# A wanted volume per atom for Al2Ni2CuAg (Amm2): finding the right biaxial strain in the (001) plane

In this example, the biaxial strain in the (001) plane is sought at which the volume per atom of Al2Ni2CuAg (Amm2) reaches 15.29 Å³, within 0.04 Å³. The question is answered by calculations with PET-MAD-S 1.6 in UPET. Runs are restricted to a fixed set of settings, namely 0, +1.2, +2.4 and +3.6 %.

To begin with, a calculation is made at +2.4 %. It gives 15.54 Å³. The result obtained so far is too high. This can be corrected by using the fact that stretching a crystal usually gives it more volume. On that basis +1.2 % is chosen, giving 15.28 Å³. The target is therefore met within the tolerance, and the search ends here after two runs.